Goal: find the biaxial strain in the (001) plane at which the volume per atom of VPt2Si3 (Pmc2_1) reaches 14.3 Å³, within 0.1 Å³. Calculations with PBEsol in VASP 6.6.1 answer this. We can run at -2.4, -1.2, 0, +1.2 and +2.4 %, nothing in between.

At 0 % the result is 14.1 Å³. Next run: +1.2 %, chosen because the value is too low and stretching a crystal usually gives it more volume. It gives 14.3 Å³. Done. At +1.2 % the result is 14.3 Å³, within range of 14.3 Å³, after two runs.